**Screening crystals of three elements by volume per atom**

Among 8 crystals of three elements, the aim is to find one with a volume per atom of 20.607 Å³, within 0.400 Å³, by calculating the volume per atom with rev-vdW-DF2 in VASP 6.6.1 for one candidate after another. The following table gives the known mean atomic mass of each candidate.

| candidate | mean atomic mass (u) |
|---|---|
| Al2SbCl (P-6m2) | 52.79 |
| MgPbO2 (P4/nmm) | 65.88 |
| In2BiAs (P4mm) | 128.39 |
| Sn4TeSe3 (P4mm) | 104.92 |
| Ge4Se3S (P2_1) | 69.94 |
| ScHfN2 (P4/mmm) | 62.87 |
| CrCoCl6 (R3) | 40.45 |
| Cr2I3Cl3 (Amm2) | 73.88 |

Among crystals of three elements, a higher mean atomic mass has mostly gone with a larger volume per atom in earlier results, and this guides the search.

The first candidate is Al2SbCl, and its volume per atom comes out as 26.677 Å³.

Since the result is too high, the next candidate has a lower mean atomic mass. This is CrCoCl6, at 40.45 u, and it gives 20.780 Å³.

The crystal thus meets the target within the tolerance, and the search ended.